## Target density across crystals that contain fluorine

One at a time, 13 crystals that contain fluorine are calculated with SevenNet-l3i5+D3(BJ) in SevenNet until one reaches a density of 5.42 g/cm³, within 0.10 g/cm³. The candidates and their known mean atomic masses:

| candidate | mean atomic mass (u) |
|---|---|
| La2In2N3F3 (Pm) | 60.65 |
| BrF3 (Cmc2_1) | 34.22 |
| Rb2KAsCl5F (I4mm) | 48.12 |
| YInF6 (P4/mmm) | 39.71 |
| Ca2SnPbF8 (P4mm) | 46.50 |
| RbSbF6 (R-3) | 40.15 |
| NaF (rock salt) | 20.99 |
| Sr2SnPbF8 (P4mm) | 54.43 |
| Na3TiF8 (Cmcm) | 22.40 |
| Rb2AlAuF6 (Fm-3m) | 50.89 |
| KNaPdF4 (Fmm2) | 34.93 |
| Zn2BeF6 (C222) | 28.20 |
| Cu5Cl4F (I4/mmm) | 47.85 |

Among crystals that contain fluorine, earlier results link a higher mean atomic mass to a higher density in most cases. The search uses this.

The search starts with Cu5Cl4F, which gives 4.96 g/cm³. Too low, so the search moves to a higher mean atomic mass and takes Rb2AlAuF6 (50.89 u), which yields 5.23 g/cm³. Linear estimate: a mean atomic mass of about 53.03 u. Nearest remaining candidate: Sr2SnPbF8, at 54.43 u, giving 5.48 g/cm³. This crystal fits the target, and no further candidates are needed.